Looking through crystals that contain osmium for the right mean nearest-neighbour distance

To find which of 9 crystals that contain osmium has a mean nearest-neighbour distance within 0.02 Å of 2.70 Å, I calculated the candidates in turn with PBEsol, using VASP. For guidance I used the known mean atomic mass of each candidate, given in this table.

```
candidate,structure,mean atomic mass (u)
LaOs3Si2,P6/mmm,127.6
LaOs4As12,Im-3,105.8
Lu3ScOs8,P3m1,174.3
IrOsGe,P4/nmm,151.7
OsSi,NiAs type,109.2
Ba2CaOsO6,Fm-3m,60.1
Fe2PtOs,P4/mmm,124.2
Ni2OsSi,Heusler,83.9
Ba2TaOsO6,P4/mmm,74.2
```

From what we already know about crystals that contain osmium, a larger mean nearest-neighbour distance usually comes with a higher mean atomic mass. That guided the next pick.

The first crystal I calculated was Fe2PtOs, which gave 2.59 Å. As the last result was too low, the search moved to a higher mean atomic mass and took LaOs3Si2 (127.6 u), giving 2.59 Å. That was too low. I tried IrOsGe next, with a mean atomic mass of 151.7 u, which is higher, and found 2.51 Å. The result for IrOsGe moved away from the target, against the rule of thumb, so the mean atomic mass clearly isn't all that counts. I carried on with the search. As the last result was too low, the search moved to a higher mean atomic mass and took Lu3ScOs8 (174.3 u), giving 2.71 Å. That makes this the crystal I was after, matching 2.70 Å closely enough.